To find the pressure at which Zn3TeC (Pmmm) had a lattice parameter b of 3.841 Å, within 0.005 Å, a series of PET-OMAD-S calculations was run in UPET 0.3.1. The calculations were restricted to the settings 0, 4, 8 and 16 GPa, and no other values were accessible.

The first value obtained, at 4 GPa, was 3.868 Å. Because pressure usually shortens the lattice parameters, and the value obtained so far was too high, the appropriate next setting was 8 GPa. It gave 3.842 Å. That value was close enough to 3.841 Å, and no further runs were made. In total the search took two runs.